We have 13 crystals that contain gallium, and we want to find one with an elastic constant C12 of 112.2 GPa, within 5.0 GPa. The elastic constant C12 is calculated with PET-MAD-S 1.6 in UPET, one candidate at a time. Before we begin, it helps to look at the mean nearest-neighbour distance of each candidate. The values come from earlier calculations and are shown below.

```
candidate      structure  mean nearest-neighbour distance (Å)
Ga2InBi3            P3m1                                 2.78
GaInS3               R-3                                 2.44
YGa2InN4            P3m1                                 2.03
GaIr2Sb            P-6m2                                 2.61
Al2GaSbP2           P3m1                                 2.41
Y3ScGa4In4N12       P3m1                                 2.23
RbGaCuAs2          P-4m2                                 2.68
Ga3In2BSb6          P3m1                                 2.60
Ga4Sb3As           P-43m                                 2.56
YGaN2               P3m1                                 2.02
AlGa3In2P6          P3m1                                 2.39
Ga7As6P               R3                                 2.42
GaIn2Sb3            P3m1                                 2.74
```

When we choose among the candidates, a pattern from earlier results helps. In crystals that contain gallium, those with a larger mean nearest-neighbour distance mostly have a lower elastic constant C12. We begin the search with Ga3In2BSb6. The result is 29.0 GPa. Too low, so next comes Y3ScGa4In4N12 with a smaller mean nearest-neighbour distance of 2.23 Å, giving 189.7 GPa. The last two results define a straight line, and that line meets the target at a mean nearest-neighbour distance of about 2.41 Å. Of the remaining candidates, Al2GaSbP2, with 2.41 Å, is the best match. It gives 42.9 GPa. If we draw a straight line through the last two results, it reaches the target at a mean nearest-neighbour distance of roughly 2.33 Å. The closest remaining candidate is AlGa3In2P6 (2.39 Å), which gives 51.1 GPa. Here the search stops without a result. If we follow the rule that guided it and look at the values gathered so far, the mean nearest-neighbour distance we are after should be between 2.23 Å and 2.39 Å. No untried candidate sits inside those bounds. Of all the crystals we computed in four runs, AlGa3In2P6 came closest, with a value of 51.1 GPa.